## Screening crystals of space group P-6m2 by density

Among 13 crystals of space group P-6m2, which one reaches a density of 5.7 g/cm³ within 0.2 g/cm³? The density is calculated for a single candidate at a time, using PBEsol in VASP.

The table below lists the known mean atomic mass of each candidate.

```
candidate  mean atomic mass (u)
KCdCO3F                    32.9
SrAlSi                     47.6
ZrS2                       51.8
CaAuSi                     88.4
Cs2TlF3                    87.9
Tl2SbP3                   103.9
TiSi2                      34.7
MgZn3                      55.1
K2AuH3                     46.4
BaAlSi                     64.1
SrMg3                      40.1
Sr2ZnAs2                   78.1
Ca3Mg                      36.1
```

For crystals of space group P-6m2, earlier results suggest that the density is mostly higher where the mean atomic mass is higher. We let this guide the search. Starting with CaAuSi, we get 7.1 g/cm³. To bring the result down, we choose Sr2ZnAs2, whose mean atomic mass is lower at 78.1 u. The calculation gives 4.8 g/cm³. Going by a linear estimate through the last two results, the target lies at a mean atomic mass near 82.1 u. Among the remaining crystals, Cs2TlF3 is closest with 87.9 u, and it gives 5.6 g/cm³. This crystal meets the target of 5.7 g/cm³ within the tolerance, which ends the search after three runs.